The question is which of 10 crystals that contain indium has a maximum zone-centre phonon frequency without LO shift of 378.9 cm⁻¹, within 10.0 cm⁻¹. We calculate the maximum zone-centre phonon frequency without LO shift with PBEsol in CP2K, one candidate at a time.

We can start from what earlier calculations tell us, namely the bulk modulus of each candidate:

```
candidate           bulk modulus (GPa)
AlIn2SbAs2 (Imm2)                 52.7
Ba3InO (Pm-3m)                    35.9
In4Sb3P (P-43m)                   46.0
AlIn2As2P (Imm2)                  62.9
AlInSbP (P3m1)                    53.4
YInN2 (P3m1)                     111.7
ScInN2 (P4/mmm)                  192.4
Al2GaInSe6 (P-3m1)                43.3
Ca3InO (Pm-3m)                    51.7
InB3N4 (P-43m)                   272.2
```

For crystals that contain indium, the bulk modulus and the maximum zone-centre phonon frequency without LO shift have mostly risen together in earlier results: a higher bulk modulus, a higher maximum zone-centre phonon frequency without LO shift. That tells us where to look next.

We start with Ca3InO, and its maximum zone-centre phonon frequency without LO shift comes out at 297.4 cm⁻¹. The value is below the target, so we move to AlIn2As2P, with its higher bulk modulus of 62.9 GPa. It gives 377.5 cm⁻¹. This is close enough to the target of 378.9 cm⁻¹, so the search can stop with this crystal.